Search among 12 sheets that contain platinum for an ionisation energy of 5.32 eV, within 0.06 eV. Each ionisation energy is calculated separately, with PBE+D3(BJ) in VASP 6.6.1. The table lists the mean nearest-neighbour distance of each candidate. The values come from earlier calculations.

```
candidate           form  mean nearest-neighbour distance (Å)
PtSnS4          4 layers                               2.4274
Zr2PtSnS8   single layer                               2.4721
Pt2Se3S     single layer                               2.4578
PtSe2       single layer                               2.5167
Pt3SnS8     single layer                               2.4098
NiPtO4      single layer                               1.9282
PtS2            4 layers                               2.3900
HfPtSe4         2 layers                               2.5732
Pt3SnSe6S2      2 layers                               2.4823
HfPt3Se8        2 layers                               2.5352
ZrPtSn2Se8      2 layers                               2.5809
PtTe2       single layer                               2.6903
```

The choice rests on earlier results for sheets that contain platinum. In these, the ionisation energy mostly falls as the mean nearest-neighbour distance rises. First candidate: PtTe2, giving 4.67 eV. Since the result is too low, the next candidate has a smaller mean nearest-neighbour distance. This is HfPt3Se8, with 2.5352 Å. Its result: 5.01 eV. A straight line through the last two results puts the target at a mean nearest-neighbour distance of about 2.3938 Å. Of the candidates left, PtS2 comes nearest, at 2.3900 Å. It gives 5.30 eV. The tolerance is met, so this is the crystal we wanted.